### Pressure and the density of CsSnI3 (cubic perovskite)

At which pressure does the density of CsSnI3 (cubic perovskite) equal 4.62 g/cm³, within 0.07 g/cm³? The question is answered by PBE calculations in the unnamed plane-wave code. No settings other than -2, -1, 0, 0.3, 0.7, 1.5, 3, 5, 7.5 and 10 GPa are accessible to calculation.

A first calculation at 0 GPa gives a value of 4.26 g/cm³.

At this stage the result was too low. It is known that pressure raises the density. Accordingly, the search moved to 3 GPa, where the calculated value was 4.87 g/cm³.

The straight line through the two most recent points crosses the target at about 1.77 GPa. A run at 1.5 GPa, the nearest available setting, gives 4.59 g/cm³.

As this is within the tolerance of the target value, no further runs were made. The search required three runs.

The runs described above are listed in the following table in the order in which they were carried out.

| pressure (GPa) | density (g/cm³) |
|---|---|
| 0 | 4.26 |
| 3 | 4.87 |
| 1.5 | 4.59 |